Which biaxial strain in the (001) plane brings the mean nearest-neighbour distance of ZnCd2WN4 (Pc) to its target value

Our aim was to locate the biaxial strain in the (001) plane at which ZnCd2WN4 (Pc) has a mean nearest-neighbour distance of 1.983 Å, allowing a deviation of 0.001 Å, and we did this through a series of PBEsol calculations in VASP 6.6.1. The set of settings we were able to run comprises -1.5, -0.75, 0, +0.75 and +1.5 % and nothing else.

We began at 0 % and obtained 1.986 Å.

Since stretching a crystal usually moves its atoms apart, and the value found so far was too high, the search shifted to -0.75 %, where the result was 1.983 Å. This lies within the tolerance, so the search ended here after two runs.